Screening crystals of space group P2_1/c for a target band gap

Task: find which of 11 crystals of space group P2_1/c has a band gap of 2.18 eV, within 0.09 eV. The band gap is calculated for one candidate at a time, with LDA in VASP. Before these calculations, the structures were relaxed with PBE+D3(BJ).

Known mean atomic mass for all candidates:

| candidate | mean atomic mass (u) |
|---|---|
| CuTe2I | 111.41 |
| As2S3 | 49.20 |
| AgF2 | 48.62 |
| BiSe | 143.98 |
| TaCl5 | 59.70 |
| CuIrAs2I2 | 109.90 |
| AsCl5 | 42.03 |
| NbCl5 | 45.03 |
| CuTe2Br | 99.66 |
| CuTe2Cl | 88.55 |
| PCl5 | 34.70 |

In earlier results for crystals of space group P2_1/c, mean atomic mass and band gap mostly move in opposite directions. A higher mean atomic mass points to a smaller band gap. The next candidate is picked on that basis.

AgF2 is calculated first and gives 0.00 eV. Too low, so we look for a lower mean atomic mass. PCl5 has 34.70 u. It gives 2.21 eV. This is the crystal that was looked for. The search ends after two runs.